Density among crystals of two elements

Which of 10 crystals of two elements has a density of 5.6 g/cm³, within a tolerance of 0.4 g/cm³? To answer this, the density is computed for each candidate in turn with RPBE in VASP.

The table below gives the mean atomic mass, known in advance, for every candidate.

| candidate | mean atomic mass (u) |
|---|---|
| TaC (rock salt) | 96 |
| CdS (rock salt) | 72 |
| Cu2O (Pn-3m) | 48 |
| Re2C (P6_3/mmc) | 128 |
| HfGe (CsCl type) | 126 |
| InAs (zinc blende) | 95 |
| FeAu (R-3m) | 126 |
| SiC (wurtzite) | 20 |
| TiPd (P4/mmm) | 77 |
| Ta2N (C2/m) | 125 |

The choice of candidates rests on earlier findings for crystals of two elements, according to which their mean atomic masses and densities mostly increase together. Starting with TaC, the calculated density amounts to 14.1 g/cm³. As the result is too high, SiC is chosen next, its mean atomic mass of 20 u being lower. It produces 3.1 g/cm³. A linear estimate based on the last two calculations gives a mean atomic mass of approximately 37 u. The search continues with Cu2O, whose mean atomic mass of 48 u is the nearest available, and obtains 5.7 g/cm³. The value lies within the tolerance of the target, and the crystal sought has been identified after three runs.